This study identifies, by calculation, the strain along [0001] under uniaxial stress required for the mean nearest-neighbour distance of CoPdO2 (R-3m) to equal 1.9086 Å within 0.0010 Å. All runs use HSE06 as implemented in the unnamed code. The settings considered here are limited to -2, -1, 0, +1 and +2 %.

The first calculation, at 0 %, gives 1.9126 Å. The result to date is too high. It is established that stretching a crystal usually moves its atoms apart, so the search continues with -1 %, for which a value of 1.9064 Å is obtained. The target of 1.9086 Å is bracketed by the neighbouring settings -1 % and 0 %, but both results lie outside the tolerance. The best available setting is -1 %, which gives 1.9064 Å, and a straight-line interpolation puts the target at approximately -0.6 %.